## Matching a target band gap among crystals with the zinc-blende structure

The search covers 9 crystals with the zinc-blende structure. The goal is a band gap of 1.823 eV, within 0.070 eV. Each candidate is calculated in turn with r2SCAN+rVV10 in VASP. Before these calculations, all crystal structures had been relaxed with PBE.

Known beforehand is the mean atomic mass of every candidate:

| candidate | mean atomic mass (u) |
|---|---|
| HfN | 96.2 |
| GeSn | 95.7 |
| BiSb | 165.4 |
| SnC | 65.4 |
| InN | 64.4 |
| TiC | 29.9 |
| InAs | 94.9 |
| AlP | 29.0 |
| SiGe | 50.4 |

The candidates are crystals with the zinc-blende structure. In earlier results for such crystals, a higher mean atomic mass mostly went with a smaller band gap. This rule guides the search. The first candidate is GeSn. Its band gap comes out at 0.000 eV. That is too low. The next candidate has a lower mean atomic mass. It is AlP, at 29.0 u, and it gives 1.911 eV. A straight line through the last two results puts the target at a mean atomic mass of about 32.1 u. Of the candidates left, TiC is closest, at 29.9 u. It gives 0.681 eV. Nothing was found in three runs. By the search rule and the results so far, the mean atomic mass of the wanted crystal lies between 29.0 u and 29.9 u. No candidate left to try falls there. The closest was AlP's, 1.911 eV.